**Tuning the volume per atom of TaNbP2 (P-6m2) by biaxial strain in the (0001) plane**

At which biaxial strain in the (0001) plane does the volume per atom of TaNbP2 (P-6m2) reach 15.83 Å³, within 0.02 Å³? We answer this with calculations using PBEsol in VASP. Only the following settings can be used in a run: 0, +0.75, +1.5 and +2.25 %.

We start at 0 %. The result is 15.53 Å³.

At this point the result is too low. It is known that stretching a crystal usually gives it more volume. Applying this, the next setting is +1.5 %, and the run gives 15.83 Å³. This lies within the tolerance around the target, and the search is complete after two runs.